Among 10 crystals that contain molybdenum, one is sought with a mean nearest-neighbour distance of 2.5842 Å, within 0.0300 Å. Since each mean nearest-neighbour distance must be calculated with PBEsol in ABINIT, the candidates are taken one by one.

For all candidates, the mean atomic mass is known in advance:

```
candidate,structure,mean atomic mass (u)
ZrMoN2,P-6m2,54
Al5AgWMo,P4/mmm,65
TaMo,CsCl type,138
In2MoO6,P-31m,47
TiMoN2,P-6m2,43
Hf2MoC3,P6_3mc,81
MoP,NiAs type,63
Mo2GeC,P6_3/mmc,69
Mo2SbAs,P-6m2,97
HfMoN2,P-6m2,76
```

In earlier results for crystals that contain molybdenum, the mean atomic mass and the mean nearest-neighbour distance mostly rise together: a higher mean atomic mass goes with a larger mean nearest-neighbour distance. This is used to select the next candidate. The first candidate is ZrMoN2, and its mean nearest-neighbour distance comes out as 2.1784 Å. Too low. We move to a higher mean atomic mass and take Mo2SbAs, whose mean atomic mass is 97 u. The result is 2.5832 Å. The result falls within the tolerance, and the search among the crystals stops here after two runs.